Which of 12 crystals that contain gallium reaches an elastic constant C44 of 38 GPa, to within 5 GPa? Candidates are calculated in turn with LDA in VASP.

Earlier calculations provide the formation energy of all candidates, as summarized below.

<table>
<tr><th>candidate</th><th>formation energy (eV/atom)</th></tr>
<tr><td>Ga2CS (P3m1)</td><td>−0.09</td></tr>
<tr><td>GaN (zinc blende)</td><td>−0.81</td></tr>
<tr><td>Ga4Sb2AsP (I-4)</td><td>−0.22</td></tr>
<tr><td>Ga4PN3 (P-43m)</td><td>−0.49</td></tr>
<tr><td>AlGa2Sb3 (P3m1)</td><td>−0.12</td></tr>
<tr><td>ScGaN2 (P4/mmm)</td><td>−1.24</td></tr>
<tr><td>Al2GaSbP2 (P3m1)</td><td>−0.30</td></tr>
<tr><td>GaP (wurtzite)</td><td>−0.41</td></tr>
<tr><td>GaAlN2 (P-4m2)</td><td>−1.26</td></tr>
<tr><td>GaAs (zinc blende)</td><td>−0.32</td></tr>
<tr><td>GaBP2 (R3m)</td><td>−0.17</td></tr>
<tr><td>GaAlN2 (P3m1)</td><td>−1.27</td></tr>
</table>

For crystals that contain gallium, earlier results link a higher formation energy with a lower elastic constant C44 in most cases, which indicates where to look next.

The search opens with ScGaN2, at 159 GPa. The next candidate, GaBP2, has a higher formation energy of −0.17 eV/atom, chosen because the last result was too high. Its result is 77 GPa. The value is too high, which points to a higher formation energy. The next candidate, Ga2CS at −0.09 eV/atom, gives 38 GPa. The search therefore ends here, with this crystal as the one sought.